The task is to find, among 13 films with (110) faces, a crystal whose band gap is 0.44 eV within 0.10 eV. I run r2SCAN in the unnamed plane-wave code for one candidate after another. Earlier calculations give the mean nearest-neighbour distance for each candidate, as listed here.

```
candidate        crystal structure    film  mean nearest-neighbour distance (Å)
NbN(110)                    I4_1md  17.5 Å                               2.1805
ZrO2(110)                   P2_1/c   7.3 Å                               2.0241
Sc4InN5(110)                I4/mmm   4.5 Å                               2.1464
NbVO4(110)                  I4_1md   7.0 Å                               1.8982
Ag2O3(110)                    Fdd2  12.1 Å                               1.9845
TiPtGe(110)           half-Heusler   4.2 Å                               2.4556
ZnMoO4(110)                   P2/c   3.6 Å                               1.7860
AlCoAg(110)                   I4mm   6.1 Å                               2.4477
WO2(110)                  P4_2/mnm   3.5 Å                               1.9578
HfTiNi2Sn2(110)             Pmn2_1   7.6 Å                               2.5025
GaIn(110)                CsCl type   7.5 Å                               3.0466
SnO2(110)                     Pbcn   3.7 Å                               1.9697
TaC(110)                 rock salt  14.1 Å                               2.1774
```

Among films with (110) faces, earlier results show that a larger mean nearest-neighbour distance mostly comes with a smaller band gap. So I use the mean nearest-neighbour distance to decide which candidate to try.

My first calculation is for AlCoAg(110), which gives 0.00 eV.

Since the value is too low, I move to NbN(110), whose mean nearest-neighbour distance is smaller at 2.1805 Å. The result is 0.40 eV.

This is the crystal I was after, which ends the search.